Our target is a volume per atom of 29.7 Å³ for SrSbP (P4/nmm), within 0.1 Å³, and the setting to vary is the biaxial strain in the (001) plane. Each run is a PET-MAD-S 1.6 calculation in UPET. Only certain settings are open to the calculations here, namely 0, +0.8, +1.6 and +2.4 %.

At 0 %, the starting point, the result is 28.9 Å³.

At this point the value is too low. It is well established that stretching a crystal usually gives it more volume, so +0.8 % is the sensible next step. It gives 29.3 Å³.

Drawing a straight line through the two most recent results puts the target near +1.60 %. We run at +1.6 %, the closest setting on offer, and get 29.7 Å³.

That is within the tolerance, so the search stops here.

Below, the runs are listed one by one, in the same order as they were performed.

```
strain (%)	volume per atom (Å³)
0	28.9
0.8	29.3
1.6	29.7
```